## Searching crystals of three elements for a given Debye temperature

This part of the data set asks which of 10 crystals of three elements has a Debye temperature of 201 K, within 10 K. The Debye temperature is calculated for one candidate at a time with PET-OMat-S in UPET.

The following table collects the mean nearest-neighbour distance of the candidates, as found in earlier calculations.

| candidate | mean nearest-neighbour distance (Å) |
|---|---|
| Pb3SeS2 (P-3m1) | 3.031 |
| Mn6GaGe (P4/mmm) | 2.576 |
| Mn2PdRh (P4/mmm) | 2.659 |
| MgCdF4 (Cmmm) | 2.065 |
| NiMoSi2 (P2_1) | 2.385 |
| Ti7CN6 (R-3m) | 2.128 |
| ScAuGe (half-Heusler) | 2.724 |
| Al6InSb7 (R3m) | 2.705 |
| Ta4VN5 (P-6m2) | 2.198 |
| Al3Ni2Cu3 (C2/m) | 2.415 |

Among crystals of three elements, earlier results suggest that the Debye temperature mostly falls as the mean nearest-neighbour distance rises. The search uses this to choose the next candidate.

For the first candidate, Mn6GaGe, the calculation gives 397 K. Too high, so the next choice is Pb3SeS2, whose mean nearest-neighbour distance is larger (3.031 Å). The result is 199 K. This crystal fits the search, and no further candidates are needed.